Search over biaxial strain in the (010) plane for a target mean nearest-neighbour distance of TiVN2 (Pmm2)

The target was a mean nearest-neighbour distance of 2.0713 Å, within 0.0020 Å, for TiVN2 (Pmm2), to be reached by choosing the biaxial strain in the (010) plane. The calculations were done with PET-MAD-S 1.6 in UPET 0.3.1. The calculations could be set up only at the following settings: -1, 0, +1 and +2 %.

The first run, at 0 %, gave 2.0867 Å. The value so far was too high. Since stretching a crystal usually moves its atoms apart, the next run used -1 %, which gave 2.0720 Å. With 2.0720 Å at -1 %, the target was met and the search stopped after two runs.